This section follows a search for the strain along [0001] under uniaxial stress at which the minimum direct gap of ZnO (wurtzite) equals 0.755 eV within 0.005 eV, using PBEsol+D3(BJ) in Quantum ESPRESSO 7.5. The geometries entering these calculations come from an earlier relaxation with PBEsol. The calculations can only be run at the following settings: -1.5, 0, +1.5 and +3 %.

We start at 0 % and obtain 0.721 eV. The result is too low, but from one point we cannot yet see the direction. A second run at +1.5 % gives 0.685 eV.

A straight line through the last two runs reaches the target at about -1.4 %. The nearest setting available is -1.5 %, which gives 0.752 eV. This meets the target. The setting sought is -1.5 %, with 0.752 eV, found after three runs.